One at a time, 14 crystals that contain sulfur are calculated with PBE in VASP until one gives an effective hole mass of 0.672 mₑ within 0.060 mₑ.

The table below lists the band gap of each candidate, known from earlier calculations.

```
candidate,band gap (eV)
Cd3TeSeS (Imm2),0.4
Mg3Cd4Se5S2 (R3m),0.9
SiGeSN2 (Cm),2.9
MgPb4Se2S3 (Cm),0.7
Mg3CdTe3S (Pmm2),1.4
Cd5HgS6 (Cm),0.7
ZnCdHg2S4 (P-42m),0.4
Zn7HgSe7S (Pm),0.6
LaYS3 (P3m1),2.1
Mg2Zn2TeS3 (P3m1),0.4
Mg2Zn2SeS3 (P3m1),1.8
Zn3Pb5SeS7 (P3m1),0.8
KS (P-62m),1.5
Ba4ZrHf3S2O10 (P4mm),2.3
```

Guided by earlier results for crystals that contain sulfur, in which a larger band gap mostly accompanies a larger effective hole mass, the search picks candidates accordingly.

We begin with SiGeSN2, obtaining 1.516 mₑ.

A smaller band gap is needed, and Mg2Zn2SeS3 (1.8 eV) is calculated next, returning 0.433 mₑ.

Next comes LaYS3, whose band gap of 2.1 eV is closest to the linear estimate of 2.0 eV. Its result is 0.448 mₑ.

Since the value is too low, Ba4ZrHf3S2O10 is tried next, having a larger band gap of 2.3 eV. It yields 0.640 mₑ.

Since this agrees with the target of 0.672 mₑ, the search ends with this crystal.